The aim is the uniaxial strain along z at which MoTe2 (P6_3/mmc) has a minimum direct gap of 0.82 eV, to within 0.01 eV. Calculations use PBEsol in the unnamed code. The available settings are 0, +0.6, +1.2, +1.8, +2.4 and +3 %. No other setting can be run.

Starting at 0 %, the result is 0.79 eV. The opening run, at the extreme setting, gave a value below the target. That leaves settings on a single side, and +1.8 % came next, with a result of 0.87 eV. By a straight line through the last two runs, the target lies at about +0.67 %. Taking the nearest setting, +0.6 %, the result is 0.81 eV. Since the result is within the tolerance, the search ends.